The task is to find the biaxial strain in the (11-20) plane at which the minimum direct gap of InAlN2 (P3m1) reaches 1.692 eV, within 0.020 eV. We answer it with GLLB-SC calculations in GPAW 26.7.0. All structures had been relaxed with PBEsol before the properties were calculated with a different method. Calculations are available only at -2, -1, 0, +1 and +2 %, so the answer has to be chosen from among these settings.

Starting at -2 %, the result is 2.145 eV. We started at one end of the available settings, and the value there is too high. Only the settings on the opposite side can help, so the next run uses -1 % and yields 2.096 eV.

We are closer but not yet there, so the next run goes further, to +1 %, and gives 1.874 eV. On a straight line through the last two points, the target lies at about +2.6 %. The closest setting we can use is +2 %, and there the result is 1.698 eV. The result agrees with 1.692 eV to within the tolerance, and no further runs are needed.